The biaxial strain in the (001) plane is to be found at which Zr2Rh (I4/mcm) has a minimum optical phonon frequency of 96.40 cm⁻¹, within 0.80 cm⁻¹. Calculations are done with r2SCAN in the unnamed plane-wave code. No settings other than -2.25, -1.5, -0.75 and 0 % are available for runs.

The search begins at -2.25 %, which gives 99.30 cm⁻¹. The result from the first run, made at one end of the settings, is too high. The search is thus confined to one side, and -1.5 % follows. The value obtained is 96.03 cm⁻¹. At -1.5 %, 96.03 cm⁻¹ is obtained, which meets the target of 96.40 cm⁻¹. This took two runs in all.